At which biaxial strain in the (0001) plane does the volume per atom of WMo3Te6Se2 (P3m1) come to 25.7 Å³, within a tolerance of 0.1 Å³? Calculations with rVV10, carried out in the unnamed code, are used to answer this. Runs were possible at -2.4, -1.2, 0, +1.2 and +2.4 % only, and the discussion below is confined to these settings.

A first run is made at 0 %, yielding 25.2 Å³.

At +1.2 %, the calculation gives 25.7 Å³. This setting was selected because the preceding value was too low and because stretching a crystal usually gives it more volume. With this result, the target of 25.7 Å³ is met within the tolerance, and the search concludes after two runs.